The question is this. At which pressure does the shortest interatomic distance of Be (hcp) reach 2.173 Å, within 0.004 Å? Calculations with r2SCAN in the unnamed plane-wave code will answer it. Calculations are available only at the following settings: 0, 0.3, 3, 7.5, 10 and 22.5 GPa.

The first setting is 3 GPa. It gives 2.194 Å. The current value is too high. We recall that pressure usually brings the atoms closer together. This points to 7.5 GPa as the next setting, and the calculation gives 2.171 Å. The target of 2.173 Å is thus met. The search required two runs. An interpolation between the runs places the exact value of 2.173 Å at about 7.109 GPa.